The question here is which of 15 crystals that contain germanium has a band gap of 2.425 eV, within 0.100 eV. The band gap is calculated for one candidate at a time with r2SCAN in VASP. Prior to the calculations reported here, each structure was relaxed with PBEsol.

Already known for all candidates, the mean atomic mass is collected in the table below.

```
candidate    structure  mean atomic mass (u)
BaCaGe2O6       P4/mmm                    42
Si3Ge5              Pm                    56
TaAlGe2O6        Fm-3m                    45
CoRu3Si3Ge          Pm                    65
Ti4Ir7Ge6        Im-3m                   116
SiGe                Cc                    50
SiGe2SnO8           Pm                    35
Ru2Ge3           P-4c2                    84
Ge3P2N2         P2_1/m                    44
Ge5Sn3            P3m1                    90
SrEuGe4          I-4m2                    88
Mg2CdGe3O6          Cm                    40
LaIr3SiGe     P6_3/mmc                   136
Ni3PdSi2Ge2         Pm                    60
ZrSi5Ge3C3        P3m1                    40
```

The choice of the next candidate draws on earlier results for crystals that contain germanium: there, a higher mean atomic mass mostly accompanies a smaller band gap.

The first candidate is Ni3PdSi2Ge2, with a band gap of 0.000 eV.

With the value too low, SiGe2SnO8 follows, having a lower mean atomic mass of 35 u. It gives 2.486 eV.

The tolerance is satisfied, which identifies this crystal as the one the search was looking for.